Goal: find the pressure at which the lattice parameter c of NiAuSi4 (P4/mmm) reaches 6.1220 Å, within 0.0020 Å. Calculated with PBEsol in VASP. Settings are limited to 0, 1.5, 3, 4.5 and 6 GPa. Other values cannot be run.

First calculation at 0 GPa gives 6.1277 Å. The result is too high. From physics, pressure usually shortens the lattice parameters. So the search goes to 1.5 GPa. It gives 6.1166 Å. None of the settings gives a result within the tolerance. The target, 6.1220 Å, lies between the results of the neighbours 0 GPa and 1.5 GPa. 1.5 GPa is nearest, with 6.1166 Å. A straight line between them gives about 0.8 GPa at the target.